## Reaching a set density in Hf3CN2 (P6_322) by changing the biaxial strain in the (0001) plane

For Hf3CN2 (P6_322), which biaxial strain in the (0001) plane brings the density to 13.31 g/cm³, within 0.04 g/cm³? We calculate it with PBEsol, using SIESTA. Only 0, +0.8, +1.6 and +2.4 % are possible settings for a run here.

The first calculation is at +1.6 %, and it gives 13.21 g/cm³.

We are too low at the moment. We know that stretching a crystal usually lowers its density. That points to +0.8 %, which gives 13.39 g/cm³. The two neighbouring settings +0.8 % and +1.6 % give results on either side of 13.31 g/cm³, and both are outside the tolerance. +0.8 % is the nearer of the two, with 13.39 g/cm³. If we connect the two results with a straight line, it meets 13.31 g/cm³ at about +1.16 %.